The aim here is to find the strain along [111] under uniaxial stress at which the isotopically pure lattice thermal conductivity at 300 K of BeSe (zinc blende) comes to 270.1 W/(m K), within 1.0 W/(m K). Each step is a PBEsol calculation run in VASP. Since calculations could be done at -1.5, -0.75, 0, +0.75 and +1.5 % only, the question must be answered among these values.

The search opens with a run at +1.5 %, which gives 246.6 W/(m K).
The first run used a setting at the end of the available range, and its result was too low. Only settings on one side therefore remain, and the next to try is +0.75 %, which gives 260.6 W/(m K).
A straight line through the last two runs reaches the target at about +0.24 %. The nearest available setting is 0 %, which gives 270.6 W/(m K).
We have thus reached 270.1 W/(m K) within the tolerance, and the search finishes here.